**Screening crystals of space group P3m1 for a chosen elastic constant C11**

Which of these 10 crystals of space group P3m1 has an elastic constant C11 of 137.4 GPa, within 10.0 GPa? To answer that, the candidates were calculated one at a time with MACE-MPA-0 in MACE 0.3.16.

From earlier calculations, the volume per atom of each candidate is already known:

\begin{tabular}{lr}
\hline
candidate & volume per atom (Å³) \\
\hline
CoNi2Pt3Si3 & 14.747 \\
AlIn3N4 & 14.737 \\
InCuSnBi & 26.381 \\
Mg2Zn3CdTe6 & 32.581 \\
AlGaInP3 & 22.701 \\
CoIrMo2 & 14.046 \\
HgPbS2 & 31.657 \\
InCo3CuAg & 13.904 \\
Ti3V3Al2C4 & 11.811 \\
TaNb4CrN6 & 10.646 \\
\hline
\end{tabular}

For crystals of space group P3m1, earlier results suggest a trend: the volume per atom and the elastic constant C11 tend to move in opposite directions, so those with a larger volume per atom mostly have a lower elastic constant C11. This guides which one to pick. For the first run I took InCuSnBi, and the result is 56.6 GPa. That is too low, so the next candidate should have a smaller volume per atom: AlGaInP3, with a volume per atom of 22.701 Å³. It gives 136.8 GPa. This crystal is the answer, since its result is within the tolerance of the target.